Task: among 10 crystals that contain sulfur, find one with a minimum direct gap of 3.66 eV ± 0.10 eV. Each candidate is calculated separately with r2SCAN in GPAW. Geometries come from an earlier relaxation with PBEsol. The mean atomic mass of each candidate is already known:

| candidate | mean atomic mass (u) |
|---|---|
| ZnBeS2 (P-4m2) | 35 |
| Cd2SeS (P3m1) | 84 |
| RbNbS3 (Amm2) | 55 |
| YAgSO (P3m1) | 61 |
| MgS (P6_3mc) | 28 |
| Mg3HgTe3S (P3m1) | 86 |
| MgCdS2 (P4/mmm) | 50 |
| MgPbSeS (R3m) | 86 |
| Zn2CdTeS2 (P3m1) | 72 |
| NaLuS2 (R-3m) | 66 |

Among crystals that contain sulfur, a higher mean atomic mass has mostly gone with a smaller minimum direct gap in earlier results, and the search uses this.

First run: Zn2CdTeS2, giving 0.72 eV.

Since that is too low, MgS, with a lower mean atomic mass of 28 u, is next. Result: 4.18 eV.

The linear estimate is a mean atomic mass of about 35 u. Of the remaining candidates, ZnBeS2 comes closest with 35 u, and it gives 3.61 eV.

That is the crystal sought. Search complete after three runs.